### Screening crystals of space group Pm by their formation energy

We have 16 crystals of space group Pm. We want one with a formation energy of -1.51 eV/atom, give or take 0.10 eV/atom. Each candidate is calculated separately with LDA in VASP 6.6.1.

Earlier calculations give the mean nearest-neighbour distance of each candidate. The table below lists these values.

| candidate | mean nearest-neighbour distance (Å) |
|---|---|
| Si5GeSn2 | 2.414 |
| MgCdSn2O4 | 2.057 |
| Zn8Cd2TeSe4S5 | 2.361 |
| ZrHfTi2Si4 | 2.505 |
| BaCaTi2O6 | 2.016 |
| Mn4Co3IrSi4 | 2.280 |
| SiGeSn2 | 2.520 |
| ZnSnN2 | 2.015 |
| ScAl2GaN4 | 1.905 |
| Al2Ga2In4Sb3As5 | 2.541 |
| Zr4Sb5P3 | 2.771 |
| Ta2VSbO10 | 1.885 |
| In7BAs2P6 | 2.387 |
| Ta2W3C2N3 | 2.181 |
| AlGa4InSb6 | 2.635 |
| Zr2SiN4 | 1.881 |

Earlier work on crystals of space group Pm gives us a hint. If the mean nearest-neighbour distance is larger, the formation energy is mostly higher as well. We follow this hint when choosing. Let us begin with Zn8Cd2TeSe4S5. Its formation energy is -0.68 eV/atom. This result is too high. So we pick a crystal with a smaller mean nearest-neighbour distance. We choose Ta2W3C2N3, whose mean nearest-neighbour distance is 2.181 Å. It gives -0.84 eV/atom. The result is above what we want. We turn to ZnSnN2, which has a smaller mean nearest-neighbour distance of 2.015 Å. Its calculation gives -0.19 eV/atom. The result for ZnSnN2 is a surprise. It lies further from the target, although the mean nearest-neighbour distance suggested otherwise. The mean nearest-neighbour distance is not the only factor. The search continues. A crystal with a smaller mean nearest-neighbour distance is required, as the last value is too high. Zr2SiN4, whose mean nearest-neighbour distance is 1.881 Å, yields -1.43 eV/atom. This is the crystal we were looking for. The search stops here.